Among 9 crystals that contain tellurium, a crystal with a formation energy of −1.11 eV/atom (tolerance 0.07 eV/atom) was sought. Each candidate was calculated in turn with revTPSS in VASP. The candidates and their known mean atomic mass were as follows.

```
candidate,mean atomic mass (u)
Mg2TeS (Cm),52
Mg3TeO2 (P-3m1),39
Li2TiTeO6 (R3),29
Pb4TeSeS2 (P2/m),137
Sr2ZnTeO6 (Fm-3m),46
Ga2TeS2 (I4_1md),66
CdPbTeSe (R3m),132
BiSbTe3 (Cc),143
PbTe (rock salt),167
```

The choice was guided by earlier results for crystals that contain tellurium, among which a higher mean atomic mass mostly went with a higher formation energy.

The first candidate was PbTe, with a formation energy of −0.39 eV/atom. With the result too high, the search moved to a lower mean atomic mass: CdPbTeSe (132 u), which gave −0.42 eV/atom. Since the value exceeded the target, Mg2TeS was chosen for its lower mean atomic mass of 52 u. The result was −1.15 eV/atom. The result met the target of −1.11 eV/atom within the tolerance, so this was the crystal being sought.